# Share of Mg replaced by Cd needed to reach a target density in Mg3Zn5O8 (Pm)

For Mg3Zn5O8 (Pm), the question is which share of Mg replaced by Cd gives a density of 6.170 g/cm³, within 0.080 g/cm³. Calculations with PBEsol, run in VASP, are used to answer it. Keep in mind that runs exist only for 0, 33.3, 66.7 and 100 %, so the answer must be one of these settings.

Run one is made at 66.7 %. It gives 5.692 g/cm³. That lies too low. To learn which way the value moves, a second run is made at 100 %. It gives 6.148 g/cm³. The value is within the tolerance, which completes the search after two runs.